## Determination of the biaxial strain in the (100) plane at which NbRu2Mo (P4/mmm) attains a target mean nearest-neighbour distance

The aim was to find the biaxial strain in the (100) plane for which the mean nearest-neighbour distance of NbRu2Mo (P4/mmm) equals 2.711 Å to within 0.001 Å. To this end, PET-OMAD-S calculations were run with UPET. Only the settings -0.75, 0, +0.75 and +1.5 % can be used for the runs.

A first calculation was made at 0 %, yielding 2.704 Å. A value that is too low has been obtained up to this point. Since stretching a crystal usually moves its atoms apart, the setting +0.75 % is selected next, and the result is 2.711 Å. This lies within the tolerance, and the search is ended.